For Si3Ge3N8 (R-3m), which share of Ge replaced by Zr gives a formation energy of −0.61 eV/atom? A result within 0.03 eV/atom counts. We find out with revPBE in VASP. Pick from 0, 33.3, 66.7 and 100 %. Those are the only settings we can run.

We start at 33.3 %. The result is −0.40 eV/atom. Too high. We do not yet know which way the setting should move. A second run at 0 % gives −0.31 eV/atom.

The value moved away from the target. We turn around and try 66.7 %. It gives −0.61 eV/atom. That falls within the tolerance. We are done after three runs.